Which of 10 point defects in crystals that contain germanium has a substitution energy of −0.399 eV, within 0.060 eV? Candidates are calculated one after another with MACE-MPA-0 in MACE 0.3.16. From earlier calculations, the change in volume per atom of every candidate is already known:

| candidate | crystal structure | defect | change in volume (%) |
|---|---|---|---|
| ZnGeN2 | Pna2_1 | Au-doped, cell of 32 atoms | 1.50 |
| ZnGeP2 | I-42d | Ag-doped, cell of 40 atoms | 0.24 |
| Si3GeSn2C4 | P3m1 | N-doped, cell of 40 atoms | 0.19 |
| TiNbSiGe | Cm | Ta-doped, cell of 32 atoms | 0.23 |
| SiGeSn2O8 | C2/m | Sb-doped, cell of 36 atoms | 0.45 |
| Si3Ge2 | Cm | Al-doped, cell of 30 atoms | 0.87 |
| FeGe | P2_13 | Sb-doped, cell of 32 atoms | 1.57 |
| Fe6Ge2B | P-62m | Sb-doped, cell of 27 atoms | 2.90 |
| WMoSi2Ge2 | P4mm | V-doped, cell of 24 atoms | −0.84 |
| Ge | P6_3/mmc | Cd-doped, cell of 72 atoms | 0.45 |

For point defects in crystals that contain germanium, earlier results show that the substitution energy is mostly higher where the change in volume per atom is larger. This rule guides which candidate comes next.

For Sb-doped Fe6Ge2B, the first candidate, the calculation gives 1.129 eV. With the result too high, Au-doped ZnGeN2 is chosen for its smaller change in volume per atom of 1.50 %. It returns 3.482 eV. With Au-doped ZnGeN2, the result moves the wrong way, which shows that change in volume per atom alone does not decide the outcome. Since the result exceeds the target, N-doped Si3GeSn2C4 follows, its change in volume per atom being smaller at 0.19 %. The result is −0.433 eV. With this result, the crystal sought has been found, and the search stops after three runs.